The task: find the share of Zn replaced by Hg at which ZnCd3S4 (Cm) has a band gap of 3.0 eV, give or take 0.1 eV. Calculations with PBE0@PBE, run in GPAW, will answer it. The structures used here were relaxed beforehand with a different method, r2SCAN. For this question, the allowed settings are 0, 33.3, 66.7 and 100 %. A run at any other setting is not possible.

The first calculation, at 33.3 %, gives 2.8 eV. That is too low. With only one run, we do not yet know which way to go, so a second run is made at 100 %. It gives 2.4 eV.

Because the last step took us away from the target, the next setting is 0 %, on the opposite side, giving 3.0 eV. Here the result matches the target of 3.0 eV within the tolerance, and the search ends.